# Locating a prescribed minimum optical phonon frequency within crystals of space group Imm2

Target: a minimum optical phonon frequency of 37 cm⁻¹, within 2 cm⁻¹. Candidates: 12 crystals of space group Imm2. Method: SevenNet-0 in SevenNet 0.13.0, one candidate per run. The table lists the bulk modulus of every candidate, taken from earlier calculations.

```
candidate,bulk modulus (GPa)
HfTiRuN3,232.08
SnPb2Te2Se,34.05
Sr2Ca2Bi2O,28.31
Zn4Cd3O7,114.22
Al2Ga3Sb4As,47.22
Sr2Ca2As2O,42.52
VMo3Si4Ge4,178.58
Sr2Ca2Sb2O,38.42
Al3SbAsP,66.82
GaInCu2O4,138.21
Ti4WCN4,277.79
ScTa2AlO8,197.38
```

The search is guided by earlier results for crystals of space group Imm2, in which a higher bulk modulus mostly came with a higher minimum optical phonon frequency.

1. First, HfTiRuN3 is calculated. Result: 73 cm⁻¹.
2. The result exceeds the target. Next comes Zn4Cd3O7, whose bulk modulus is lower at 114.22 GPa. Result: 41 cm⁻¹.
3. This is too high, so the next candidate has a lower bulk modulus: Al2Ga3Sb4As, with 47.22 GPa. It gives 42 cm⁻¹.
4. The result for Al2Ga3Sb4As runs against the expected trend. The bulk modulus does not fully determine the outcome. Further candidates follow. Since the value is above the target, the search moves to a lower bulk modulus. SnPb2Te2Se, at 34.05 GPa, yields 36 cm⁻¹.

This matches 37 cm⁻¹ within the tolerance. The search ends here.